Target: a quasiparticle mass enhancement of 4.02, with a tolerance of 0.01, from a pool of 9 crystals of space group P6_3/mmc. We calculate candidates one by one with PBEsol+DMFT in w2dynamics 1.1.5 on the bands of Quantum ESPRESSO 7.5. The crystal structures were relaxed beforehand with r2SCAN, a different method from the one used here. The DMFT results are for the paramagnetic state at 600 K. We already have the maximum lasting d-shell moment for all candidates from earlier calculations. Here they are.

\begin{tabular}{lr}
\hline
candidate & max. lasting moment of a d shell (μB) \\
\hline
Ti2InN & 0.1 \\
BaNbO3 & 0.2 \\
Cr3Sn & 0.3 \\
Fe3Ge & 1.6 \\
Ta2Al3Ni & 0.0 \\
V2InN & 0.3 \\
TiAlMo2C2 & 0.1 \\
TaRu3 & 0.1 \\
TiN & 0.1 \\
\hline
\end{tabular}

For crystals of space group P6_3/mmc, earlier results point to a pattern: when the maximum lasting d-shell moment is larger, the quasiparticle mass enhancement is mostly larger as well. We choose candidates with that in mind.

1. Starting with Ti2InN, we get 1.21.
2. The result falls short, so we pick Fe3Ge, whose maximum lasting d-shell moment is larger at 1.6 μB. We get 4.03.

This is the crystal we were after, found after two runs.